Among 14 crystals of space group Cm, we look for an effective hole mass of 0.366 mₑ, within 0.020 mₑ, by computing one candidate at a time with r2SCAN in VASP 6.6.1. The crystal structures come from a prior relaxation with PBE+D3(BJ).

Earlier calculations provide the minimum direct gap of each candidate, listed in the following table.

| candidate | minimum direct gap (eV) |
|---|---|
| WMoSeS3 | 1.65 |
| Mo4SeS7 | 1.53 |
| WMoO4 | 1.52 |
| In2TeSe | 0.58 |
| WMoSe2S2 | 1.52 |
| GaB3AsN3 | 0.70 |
| W3MoSe2S6 | 1.51 |
| Hf3Se2S4 | 1.08 |
| AsPI4N2 | 1.61 |
| In6Te3Se2S | 0.41 |
| Hf5Se4S6 | 0.95 |
| Sb4Te3S3 | 0.36 |
| Zr2Hf2Se3S5 | 0.74 |
| Sn3Se4S2 | 0.96 |

We select candidates using earlier results for crystals of space group Cm, in which a larger minimum direct gap mostly accompanies a larger effective hole mass.

1. For Sn3Se4S2, the first candidate, the calculation gives 0.621 mₑ.
2. Since the result is too high, the next candidate has a smaller minimum direct gap. In2TeSe (0.58 eV) gives 0.176 mₑ.
3. A straight line through the last two results puts the target at a minimum direct gap of about 0.74 eV. Of the remaining candidates, Zr2Hf2Se3S5 comes closest (0.74 eV) and gives 0.463 mₑ.
4. From a straight line through the two most recent results, the target corresponds to a minimum direct gap of about 0.69 eV. The closest remaining crystal is GaB3AsN3 (0.70 eV), with a result of 0.365 mₑ.

The crystal thus meets the target of 0.366 mₑ, and no further candidate is needed.